## How the longitudinal speed of sound of Ni (fcc) depends on share of Ni replaced by Pd: status of the search

My target is a longitudinal speed of sound of 5.936 km/s for Ni (fcc), with a tolerance of 0.060 km/s. I vary the share of Ni replaced by Pd and calculate each setting with MEAM in LAMMPS. Runs are possible only at 0, 25, 50, 75 and 100 %, so the answer has to come from these settings.

My first calculation was at 25 %. The result is 5.487 km/s.

The result lies below the target. To find out which way to go, I added a run at 50 %, with a result of 5.140 km/s.

The last step went the wrong way, so I went to 0 % on the other side. It gives 5.913 km/s.

With that, the target of 5.936 km/s is met within the tolerance, after three runs in total.

I have collected every run mentioned above in the following table, in the order in which I made them.

| share replaced (%) | longitudinal speed of sound (km/s) |
|---|---|
| 25 | 5.487 |
| 50 | 5.140 |
| 0 | 5.913 |